# Adjusting biaxial strain in the (100) plane to reach a specified volume per atom in Fe3NiB4 (Pmn2_1)

Target: a volume per atom of 7.82 Å³ (tolerance 0.01 Å³) for Fe3NiB4 (Pmn2_1), to be reached by adjusting the biaxial strain in the (100) plane. Method PBEsol, code VASP. The choice of setting is restricted to 0, +0.75, +1.5 and +2.25 %.

Run 1, at 0 %: 7.71 Å³. Stretching a crystal usually gives it more volume. With the value too low, +1.5 % is the next setting, and it yields 7.83 Å³. That meets the target of 7.82 Å³. Search complete. Exactly 7.82 Å³ corresponds to roughly +1.375 %, interpolated between the runs.